In this exercise we ask at which biaxial strain in the (0001) plane the strain normal to the plane of Zn3CdHgS5 (R3m) reaches 0.66 %, within 0.10 %. We answer the question with WC calculations in SIESTA 5.4.2. For this task, the runs have been set up at -1.6, -0.8, +0.8 and +1.6 % and at no other settings.

As a starting point we take +1.6 %, and the result is -1.26 %.
Since the value is too low and a crystal that is stretched in a plane usually gets thinner across it, there is no need to test settings on the other side. The next run, at +0.8 %, produces -0.63 %.
The linear estimate based on the last two runs is about -0.84 %. Since -0.8 % is the nearest setting we have, we run there and find 0.65 %.
This result is within the tolerance, which completes the search.